Calculations with SevenNet-0 in SevenNet are used to find the biaxial strain in the (10-10) plane at which Ga7As2P5 (R3m) has a density of 4.219 g/cm³, to within 0.010 g/cm³. Calculations are available for -1.5, 0, +1.5 and +3 % only.

At 0 %, the first run yields 4.356 g/cm³. The result is too high, and stretching a crystal usually lowers its density. The next setting is therefore +3 %, for which 4.213 g/cm³ is obtained. With this, the tolerance is satisfied. In total, two runs were made.